This part asks at which biaxial strain in the (100) plane the mean nearest-neighbour distance of MgZnSi2O6 (Cm) comes to 1.715 Å, with a tolerance of 0.001 Å. To answer this, calculations were run with PBEsol in VASP 6.6.1. It should be kept in mind that runs are possible only at 0, +0.5, +1 and +1.5 %.

The value at 0 %, the first setting tried, is 1.706 Å.

At this stage the value is too low. Since stretching a crystal usually moves its atoms apart, the search moved to +0.5 %, and the calculation there gave 1.709 Å.

A linear estimate from the last two runs gives about +1.50 %. The next run is therefore made at +1.5 %, the nearest available setting, and gives 1.715 Å.

With this value inside the tolerance, the search is finished.